Using mBJ in VASP, we looked for the biaxial strain in the (110) plane at which the minimum direct gap of Zn4Si3GeN8 (P-4) comes to 4.05 eV, allowing a deviation of 0.01 eV. The crystal structures had been relaxed beforehand with r2SCAN. Calculations are available only at -0.8, 0, +0.8 and +1.6 %, so the answer is limited to these settings.

We started at 0 %, which gives 3.99 eV.

That falls short of the target. To learn which way to move, we ran a second calculation at +1.6 %, with a result of 3.85 eV.

From a straight line through the two latest points, the target should lie at about -0.69 %. The closest setting, -0.8 %, gives 4.05 eV.

At -0.8 % we obtain 4.05 eV, close enough to 4.05 eV, and the search is complete after three runs.